# Search among crystals that contain zinc for a target effective electron mass

Which of 8 crystals that contain zinc has an effective electron mass of 0.19 mₑ, within 0.02 mₑ? The effective electron mass is calculated with LDA in CP2K, one candidate at a time. Structures were relaxed beforehand with HSE06. Earlier calculations provide the band gap listed below for each candidate.

<table>
<tr><th>candidate</th><th>band gap (eV)</th></tr>
<tr><td>Zn2GaNO2 (Cmc2_1)</td><td>1.1</td></tr>
<tr><td>Zn2HgS3 (P1)</td><td>0.6</td></tr>
<tr><td>Zn4CdTeSe4 (Imm2)</td><td>0.4</td></tr>
<tr><td>ZnAlNO (Pca2_1)</td><td>2.2</td></tr>
<tr><td>MgZn3C4N8 (R-3m)</td><td>2.0</td></tr>
<tr><td>ZnS (zinc blende)</td><td>1.8</td></tr>
<tr><td>ZnSe (zinc blende)</td><td>1.0</td></tr>
<tr><td>Mg3ZnC4N8 (R-3m)</td><td>2.4</td></tr>
</table>

The choice is guided by earlier results for crystals that contain zinc: a larger band gap usually comes with a larger effective electron mass.

Starting with MgZn3C4N8 gives an effective electron mass of 0.61 mₑ. The value lies above the target, so Zn2HgS3 is chosen for its smaller band gap, 0.6 eV. It yields 0.19 mₑ. This meets the target within the tolerance, so the search ends here with this crystal.